Using MACE-MPA-0 in MACE 0.3.16, the volume per atom is calculated for one candidate after another, in order to find which of 10 crystals that contain strontium reaches 15.72 Å³ within 0.20 Å³.

For each candidate, the already known mean atomic mass is listed below.

\begin{tabular}{lrr}
\hline
candidate & structure & mean atomic mass (u) \\
\hline
SrV4Mn3O12 & Im-3 & 32.4 \\
Sr2MgNb2PbO9 & P-3m1 & 49.1 \\
SrCaNb2O6 & Fm-3m & 41.0 \\
SrPd4Pt & Cmmm & 118.1 \\
SrNi2Ge2 & I4/mmm & 70.1 \\
SrCdRuO4 & I4mm & 52.2 \\
Sr3TiSnO7 & I4mm & 45.1 \\
SrMnSi2 & I4/mmm & 49.7 \\
Sr2PdO3 & Immm & 54.9 \\
BaSrNbPbO6 & Pmmm & 62.1 \\
\hline
\end{tabular}

Earlier results for crystals that contain strontium show that those with a higher mean atomic mass mostly have a larger volume per atom. This guides the choice of candidates.

Starting with SrCdRuO4, the calculated volume per atom is 13.59 Å³. The value is too low. Taking BaSrNbPbO6 next, whose mean atomic mass is 62.1 u and thus higher, gives 15.91 Å³. The search is thus complete: this crystal meets the requirement within the tolerance.